### A screen of crystals of four elements by volume per atom

Which of 12 crystals of four elements has a volume per atom of 13.03 Å³, within 0.60 Å³? The volume per atom is calculated for one candidate at a time. The calculations use PBEsol in VASP 6.6.1.

No calculation is needed for the mean atomic mass. It is known for every candidate, as listed.

```
candidate	mean atomic mass (u)
GaIn3AsN3 (P3m1)	66.39
GaCdSbS4 (I-4)	61.73
Bi4INO4 (C2/m)	104.08
Ba2InBiO6 (P4/mmm)	69.45
CsLiSnN2 (P-4m2)	57.31
Al4NiCuW2 (P4/mmm)	74.73
Ti2VCo2Ge (P-6m2)	56.20
Al3Ga2InSb6 (Cm)	88.81
MgSnB2O6 (R-3)	26.06
Sr2CdWO6 (Fm-3m)	56.75
TiTaNb2Ir8 (R3m)	162.70
TiMo3CN3 (P3m1)	48.72
```

Earlier results cover crystals of four elements. In them, the volume per atom is mostly larger where the mean atomic mass is higher. This helps decide which candidate to try.

1. CsLiSnN2 is calculated first. The result is 19.00 Å³.
2. That is too high. So the next crystal should have a lower mean atomic mass. The choice is MgSnB2O6, with a mean atomic mass of 26.06 u. It gives 9.62 Å³.
3. A linear estimate from the last two results gives a mean atomic mass of about 37.42 u. TiMo3CN3 is nearest among those left. Its mean atomic mass is 48.72 u, and it gives 9.83 Å³.
4. The value falls short. So the search moves to a higher mean atomic mass. Next is Sr2CdWO6, with 56.75 u. It yields 13.91 Å³.
5. The value is too high. The next crystal, Ti2VCo2Ge, has a lower mean atomic mass: 56.20 u. It gives 13.03 Å³.

This is the crystal we were looking for.